Search for the pressure that gives Co3PtSiS2 (R-3m) a target density of states near the Fermi level

At which pressure does Co3PtSiS2 (R-3m) have a density of states near the Fermi level of 0.896 states/eV per atom? A deviation of up to 0.002 states/eV per atom is accepted. The search uses PBEsol calculations run in GPAW. Calculations can be performed at 0, 5, 10, 15 and 20 GPa and at no other setting.

At 0 GPa, the first run gives 0.802 states/eV per atom. Run 1 used the outermost setting. The value was below the target. Settings past this end do not exist. The search therefore continues inward with 5 GPa. This run gives 0.863 states/eV per atom.

A straight line through the last two runs reaches the target at about 7.7 GPa. The nearest available setting is 10 GPa. It gives 0.890 states/eV per atom. The last step went the right way but not far enough. The next run is at 15 GPa, further on. It gives 0.900 states/eV per atom. The search ends without a match. The target, 0.896 states/eV per atom, falls between the results for 10 GPa and 15 GPa. These two settings are adjacent. Neither lies within the tolerance. The best result is 0.900 states/eV per atom, obtained with 15 GPa. Interpolating linearly gives about 13.0 GPa.

Every run described above appears in the next table. The order matches the order of the calculations.

\begin{tabular}{lr}
\hline
pressure (GPa) & DOS within 0.2 eV of the Fermi level (states/eV per atom) \\
\hline
0 & 0.802 \\
5 & 0.863 \\
10 & 0.890 \\
15 & 0.900 \\
\hline
\end{tabular}